## Ge2CO2 (I-4m2): locating the biaxial strain in the (001) plane that yields a chosen electronic permittivity

The aim is to find the biaxial strain in the (001) plane that brings the electronic permittivity of Ge2CO2 (I-4m2) to 4.831, within a tolerance of 0.020. The calculations are carried out with PBE+D3(BJ) in VASP. The accessible settings are limited to -3, -2, -1 and 0 %, and the answer is therefore confined to these values.

The series began at 0 %, with a result of 5.024.

Because the first run was made at the extreme setting and its result was too high, the search can proceed in one direction only. The run at -2 % followed and gave 4.789.

Since the results at -2 % and 0 % bracket the target, -1 % was chosen next. The result was 4.896.

No available setting gives a result within the tolerance. The two settings on either side of the target of 4.831 are -2 % and -1 %, and the closer of them is -2 %, which gave 4.789. Linear interpolation between their results indicates a setting of about -1.6 %.